The question addressed was at which biaxial strain in the (110) plane the band gap of ZnO (rock salt) attains 1.885 eV, within 0.004 eV. It was answered by G0W0@PBE calculations performed with ABINIT. The geometries used were obtained from a preceding relaxation with PBE. Calculations can be performed only at the following settings: -3, -2, -1 and 0 %.

At -3 %, a value of 1.932 eV was obtained in the first run. A value above the target was obtained in the first run, which used a setting at one end of the range. The search is therefore continued on the one remaining side, with -2 %. The result is 1.916 eV. According to a straight line through the last two runs, the target lies at about -0.1 %. The closest setting available, 0 %, gave 1.849 eV. A straight line through the last two runs reaches the target at about -1.1 %. The nearest available setting, -1 %, was used next and gave 1.887 eV. The target of 1.885 eV is thus met within the tolerance, and the search is ended after four runs.

The complete sequence of runs is given in the following table.

| strain (%) | band gap (eV) |
|---|---|
| -3 | 1.932 |
| -2 | 1.916 |
| 0 | 1.849 |
| -1 | 1.887 |